The question here is which of 12 crystals that contain antimony has a maximum zone-centre phonon frequency without LO shift of 197 cm⁻¹, to within 20 cm⁻¹. I calculated the maximum zone-centre phonon frequency without LO shift of the candidates one after another with SevenNet-0, using SevenNet 0.13.0.

From earlier calculations, I compiled the volume per atom of all candidates, as listed below.

| candidate | structure | volume per atom (Å³) |
|---|---|---|
| AlInSbAs | Pm | 29.63 |
| Mn2Cu2SbAs | P2_1/m | 15.88 |
| Gd2AuSb4 | P-4m2 | 27.16 |
| Ba2MnReSb4 | I-4m2 | 30.04 |
| AlGa2SbN2 | P3m1 | 16.47 |
| BSbO4 | I4_1/amd | 9.42 |
| GaSb | zinc blende | 30.04 |
| HfCuSb | half-Heusler | 22.95 |
| Ga5Sb4As | Imm2 | 28.68 |
| AlInSbAs | R3m | 29.40 |
| GaIn6Sb7 | R3m | 35.60 |
| GaBSb2 | R3m | 22.94 |

Earlier results for crystals that contain antimony show that those with a larger volume per atom mostly have a lower maximum zone-centre phonon frequency without LO shift. I used this trend to guide the choice of candidates.

I started the search with Mn2Cu2SbAs, whose maximum zone-centre phonon frequency without LO shift came out as 220 cm⁻¹.

The result lies above the target, which calls for a larger volume per atom. I took AlGa2SbN2, at 16.47 Å³, and its calculation gave 559 cm⁻¹.

The calculation for AlGa2SbN2 departs from the rule of thumb, moving away from the target. Other factors besides the volume per atom evidently play a role. I proceeded with the search. With the result too high, I selected Ga5Sb4As, which has a larger volume per atom of 28.68 Å³. It yielded 192 cm⁻¹.

This crystal is therefore the one I was looking for.